The study searches 12 crystals that contain silicon for one with a density of 2.829 g/cm³, within 0.060 g/cm³. We compute the density for one candidate after another, using PBE in VASP.

The known mean atomic mass of all candidates appears in the table below.

```
candidate	structure	mean atomic mass (u)
HfSi3O8	P-4	33
Ta2SiI2	P4/mmm	129
CoSi	zinc blende	44
Si3As	R-3m	40
RbZr2Si3	Cm	59
SiP2	Pnnm	30
BaSi2C2	Cmmm	44
SiC7	P1	14
Si2B3	R-3m	18
Si4P	I4/mmm	29
MgSi4N	P6/mmm	25
Si3N2	R-3c	22
```

Earlier results for crystals that contain silicon show that those with a higher mean atomic mass mostly have a higher density. This guides the choice of candidates.

We begin with Ta2SiI2, which gives 8.062 g/cm³.

The result exceeds the target. We therefore pick MgSi4N, whose mean atomic mass is lower at 25 u, and obtain 1.584 g/cm³.

Since the value lies below the target, we choose a higher mean atomic mass and calculate CoSi (44 u), which gives 4.389 g/cm³.

A linear estimate from the last two results suggests a mean atomic mass of about 33 u. Among those left, HfSi3O8 is closest with 33 u. Its result is 2.944 g/cm³.

From a linear estimate, the target lies at a mean atomic mass of about 32 u. Among the candidates left, SiP2 is closest with 30 u, giving 3.076 g/cm³.

SiP2 breaks the rule of thumb, since its result moves away from the target. Other factors besides the mean atomic mass matter, so the search continues. Since the value lies above the target, we choose a lower mean atomic mass and calculate Si4P (29 u), which gives 2.820 g/cm³.

That matches the target of 2.829 g/cm³, and the search stops after six runs.